We now ask at which pressure the band gap of CaGeH2O4 (I-42d) reaches 4.38 eV, to within 0.01 eV, and we answer this with calculations using PBEsol in GPAW 26.7.0. Here the choice is limited: a run can be performed at 0, 3, 6 and 9 GPa, and at no other setting.

Our first run is made at 0 GPa and returns 4.18 eV.

A value that is too low at an end of the range tells us which way to go, since settings exist on one side only. The next step is 3 GPa, and this run gives 4.28 eV.

If we draw a straight line through the last two results, it meets the target at roughly 6.0 GPa. We therefore run at 6 GPa, the closest setting available, and obtain 4.38 eV.

This meets the target of 4.38 eV within the tolerance, which brings the search to an end.